### Finding the right pressure for a chosen density in La2HfPbO6 (R-3)

Calculations with PBE, run in VASP, are used here to find the pressure that brings the density of La2HfPbO6 (R-3) to 7.8 g/cm³ within 0.1 g/cm³. The search is confined to 0, 2, 4 and 8 GPa, as these are the only settings at which runs can be made.

At 0 GPa, the starting point, the result is 7.6 g/cm³. The result so far is too low, and physics points the way: pressure raises the density. Moving accordingly to 2 GPa gives 7.8 g/cm³. With that, the target of 7.8 g/cm³ is met within the tolerance after two runs.